**Screening point defects in crystals that contain sulfur for a target change in volume per atom**

Goal: find a crystal among 11 point defects in crystals that contain sulfur with a change in volume per atom of -1.992 % ± 0.200 %. Each candidate gets its own rev-vdW-DF2 run in VASP.

The table lists the distance to the site's neighbours of each candidate, known from previous calculations.

```
candidate	crystal structure	defect	mean distance to neighbours (Å)
BiSCl	Pnma	25% Sb	3.0620
Mo2Te3S	P-3m1	16.7% P	2.4380
Sb2S3	Pnma	Bi-doped, cell of 40 atoms	3.0909
HgPbS2	R3m	Cu-doped, cell of 28 atoms	2.3163
HfWTe3S	P3m1	V-doped, cell of 24 atoms	2.4560
TaMoSe2S2	P-6m2	P-doped, cell of 24 atoms	2.4675
MoSeS	P-6m2	Sc-doped, cell of 24 atoms	2.5134
Ti2TeSe2S	P3m1	Sb-doped, cell of 24 atoms	2.9150
Pd2Se3S	P2_1	I-doped, cell of 24 atoms	2.7323
WTeS	P-6m2	As-doped, cell of 24 atoms	2.5793
TiPtSe2S2	P-3m1	Ga-doped, cell of 24 atoms	2.4573
```

The choice leans on earlier results for point defects in crystals that contain sulfur, where a larger distance to the site's neighbours has mostly meant a larger change in volume per atom.

First candidate: As-doped WTeS. Its change in volume per atom comes out at -0.217 %. Too high. Going to a smaller distance to the site's neighbours, I picked Mo2Te3S with 16.7% P (2.4380 Å), which gives 0.189 %. Against the rule of thumb, Mo2Te3S with 16.7% P moved away from the target. Distance to the site's neighbours is a guide, not the whole story. Since the value is too high, we choose Cu-doped HgPbS2, with a smaller distance to the site's neighbours of 2.3163 Å, and obtain -1.956 %. So this crystal is the one, and no further candidates need checking.